Among 10 crystals of space group C2/m, one with a maximum zone-centre phonon frequency without LO shift of 790.78 cm⁻¹ (tolerance 20.00 cm⁻¹) is sought. The maximum zone-centre phonon frequency without LO shift is calculated candidate by candidate using r2SCAN+D3(BJ) in the unnamed code.

The mean atomic mass of each candidate is already known and is listed below.

\begin{tabular}{lr}
\hline
candidate & mean atomic mass (u) \\
\hline
BiI & 167.9 \\
As2S3 & 49.2 \\
MgP2O6 & 20.2 \\
NbBr3O & 69.7 \\
GaS & 50.9 \\
KSn2BiO6 & 58.1 \\
MgAs2O6 & 30.0 \\
MgSb2O6 & 40.4 \\
KHf2BiO6 & 70.1 \\
BiS2 & 91.0 \\
\hline
\end{tabular}

Earlier results for crystals of space group C2/m show that those with a higher mean atomic mass mostly have a lower maximum zone-centre phonon frequency without LO shift, which guides the choice of candidate.

The search starts with MgP2O6, which gives 1278.96 cm⁻¹.

Too high, so BiS2 is chosen next for its higher mean atomic mass of 91.0 u. Its result is 497.64 cm⁻¹.

Drawing a straight line through the two latest results gives a mean atomic mass of about 64.4 u. NbBr3O, with 69.7 u, is the nearest of those remaining and gives 790.18 cm⁻¹.

With this result the crystal sought has been found, and the search ends.